Using HSE06 in VASP, we will calculate the minimum direct gap of 8 crystals that contain tin one by one until we find one at 3.1 eV, allowing a deviation of 0.1 eV. As a preparation step, all crystal structures were relaxed with PBE. As a starting point, the known mean atomic mass of every candidate is listed in the table below.

| candidate | mean atomic mass (u) |
|---|---|
| SnPb4Te4Se (Imm2) | 153.7 |
| Ba3Hf2SnO9 (P4/mmm) | 68.8 |
| CaSnO3 (cubic perovskite) | 41.4 |
| Si2Sn (C2/m) | 58.3 |
| GeSn2N4 (P2_1/m) | 52.3 |
| ZnSnSb2 (I-42d) | 106.9 |
| Si7Sn5 (P3m1) | 65.8 |
| SnSe2 (P6_222) | 92.2 |

Earlier results for crystals that contain tin show that those with a higher mean atomic mass mostly have a smaller minimum direct gap. We can use this to guide the choice.

Starting with SnSe2, the calculation yields 0.9 eV.

This is too low, so a crystal with a lower mean atomic mass is taken next: CaSnO3, with 41.4 u. It gives 4.0 eV.

Using a straight line through the two latest results, the estimate is a mean atomic mass of about 56.1 u. Of the candidates left, Si2Sn (58.3 u) is closest, and its result is 1.3 eV.

Next, we draw a straight line through the last two results. It meets the target near a mean atomic mass of 47.0 u, so we take GeSn2N4, the closest remaining candidate at 52.3 u, and get 1.6 eV.

After four runs, it is time to take stock. The rule behind the search, together with the results we have, places the wanted mean atomic mass between 41.4 u and 52.3 u. No candidate that is still untried lies in that range. Of everything computed, CaSnO3 came nearest, at 4.0 eV.